Band gap of ZrO2 (P4_2/nmc) as a function of strain along [001] under uniaxial stress

The strain along [001] under uniaxial stress is sought at which the band gap of ZrO2 (P4_2/nmc) comes to 5.97 eV, to within 0.02 eV. Runs use HSE06@PBE with GPAW 26.7.0. All crystal structures are those relaxed with PBEsol before the present runs. The entries for this crystal cover -2.4, -1.2, 0, +1.2 and +2.4 % and no other settings.

The search begins at 0 % with a result of 6.09 eV. The value lies above the target, and a probe at -2.4 % follows to find the direction. It returns 5.82 eV. A linear estimate through the last two points gives about -1.1 %, so the next run is at -1.2 %. It yields 5.97 eV. This satisfies the tolerance. No more settings are tried.